Task: find the pressure that gave Ti (bcc) a density of states near the Fermi level of 2.23 states/eV per atom, to within 0.01 states/eV per atom. The calculations were done with PBE in Quantum ESPRESSO. The available settings were 0, 1.5, 3 and 6 GPa, and no calculations were made between or beyond them.

A first run was made at 0 GPa. It gave 2.32 states/eV per atom. With the first run at the end of the available range and its result too high, every remaining candidate lay on one side. We took 1.5 GPa next and obtained 2.27 states/eV per atom.

Drawing a straight line through the last two results, we estimated the target at about 2.7 GPa. We ran at 3 GPa, the nearest available setting, and obtained 2.23 states/eV per atom. The value was within the tolerance of the target, which ended the search.